The question is this. At which thickness of a film with (11-20) faces does the work function of Nb2WCN2 (P3m1) reach 4.26 eV, within 0.01 eV? We answer it with calculations using r2SCAN in the unnamed code. Before these calculations, each structure had been relaxed with PBE. The available settings are limited to 4.4, 5.9, 7.4 and 8.8 Å. Other settings cannot be computed.

A first calculation at 4.4 Å gives 4.04 eV. The opening run, at one extreme of the settings, fell short of the target. Because of this, only settings on one side are left. We try 5.9 Å next and obtain 4.26 eV. That is close enough to 4.26 eV, and we can stop here.